Setting the mean nearest-neighbour distance of ZrTiO4 (Cm) by adjustment of the biaxial strain in the (001) plane

The question is at which biaxial strain in the (001) plane the mean nearest-neighbour distance of ZrTiO4 (Cm) reaches 1.903 Å, to within 0.001 Å. Calculations with VASP 6.6.1 at the PBEsol level are used to answer it. Calculations are, however, available only at 0, +1, +2 and +3 %, so the answer must be drawn from these settings alone.

The first run, at 0 %, gives 1.893 Å. It is known that stretching a crystal usually moves its atoms apart. As the result obtained so far is too low, the search moves accordingly to +2 %, where the value is 1.903 Å. This agrees with the target of 1.903 Å to within the tolerance, and the search ends after two runs.